Screening crystals that contain mercury by band gap

Goal of this workflow: among 11 crystals that contain mercury, find one whose band gap is within 0.02 eV of 0.35 eV. The candidates are calculated one at a time in the unnamed plane-wave code at the PBEsol level. Earlier calculations give the formation energy of all candidates, collected in the following table.

```
candidate     structure  formation energy (eV/atom)
ZnCdHg4Se6           Cm                      -0.337
HgPbSeS            Pmm2                      -0.210
Hg6Te3SeS2         P31m                      -0.137
Mg7HgTe2Se6        Amm2                      -0.978
CdHgSeS            Pmm2                      -0.396
CaHgBiF          P4/nmm                      -1.520
Zn2CdHgSe2S2         Pm                      -0.539
MgCd2Hg3S6           Cm                      -0.547
Mg2Cd2HgTe5         R3m                      -0.508
Cd4HgSe5            I-4                      -0.494
HgSi4              Fmmm                       0.280
```

Among crystals that contain mercury, a higher formation energy has mostly gone with a smaller band gap in earlier results, and the search uses this to choose candidates. For ZnCdHg4Se6, the first candidate, we get 0.00 eV. Below target. Going to a lower formation energy, we calculate MgCd2Hg3S6 (-0.547 eV/atom) and get 0.35 eV. This crystal meets the target within the tolerance. The search took two runs in total.